The share of C replaced by Si at which the volume per atom of C (diamond) reaches 11.9 Å³, within 0.7 Å³, is determined from LDA calculations performed with CP2K 2026.2. Runs could be performed at 0, 25, 62.5, 87.5 and 100 % only.

The first run, at 0 %, gives 5.5 Å³.
The value from the first run at an extreme setting was found to be too low, which left settings on one side only. 62.5 % was taken next and gave 12.1 Å³.
With this value, the target of 11.9 Å³ is reached within the tolerance after two runs, and the search was stopped.